# Searching silicon vacancies for a given defect formation energy

Our goal is to find, among 11 silicon vacancies, a crystal with a defect formation energy of 2.14 eV, to within 0.30 eV. The defect formation energy is calculated with PBEsol in VASP 6.6.1, one candidate at a time.

We start from what earlier calculations tell us about the outward shift of the neighbours of each candidate:

| candidate | crystal structure | defect | mean outward shift of neighbours (Å) |
|---|---|---|---|
| PdPtSi | I-4m2 | Si vacancy, cell of 23 atoms | 0.0 |
| WMoSi4 | C2/m | Si vacancy (next to 2 Mo, 5 Si and 3 W), cell of 35 atoms | 0.0 |
| Si | I4_1/amd | Si vacancy, cell of 31 atoms | 0.0 |
| Si7C | P-4m2 | Si vacancy (site 1 of 4), cell of 31 atoms | -0.3 |
| TiNiSi2 | P4/mmm | Si vacancy (site 2 of 2), cell of 31 atoms | -0.1 |
| SiC | zinc blende | Si vacancy, cell of 31 atoms | 0.2 |
| Ge2SiN4 | P2_1/m | Si vacancy, cell of 27 atoms | 0.1 |
| ZrSiTe | P4/nmm | Si vacancy, cell of 23 atoms | 0.0 |
| CoIrSi4 | R-3m | Si vacancy (10-fold site), cell of 23 atoms | 0.0 |
| Si7Sn | Cmm2 | Si vacancy (site 2 of 5), cell of 23 atoms | -0.4 |
| Si3C | P3m1 | Si vacancy (site 8 of 9), cell of 35 atoms | -0.1 |

To choose the next candidate, we lean on earlier results for silicon vacancies, which show that those with a larger outward shift of the neighbours mostly have a higher defect formation energy. First up is the Si vacancy in SiC, with a defect formation energy of 8.13 eV. The result exceeds the target. The next choice, the Si vacancy in TiNiSi2, has a smaller outward shift of the neighbours of -0.1 Å and gives -0.34 eV. As the result falls short of the target, the Si vacancy in PdPtSi, with a larger outward shift of the neighbours of 0.0 Å, is calculated next and gives 2.32 eV. So the Si vacancy in PdPtSi is our crystal, with 2.32 eV, close enough to 2.14 eV. We needed three runs.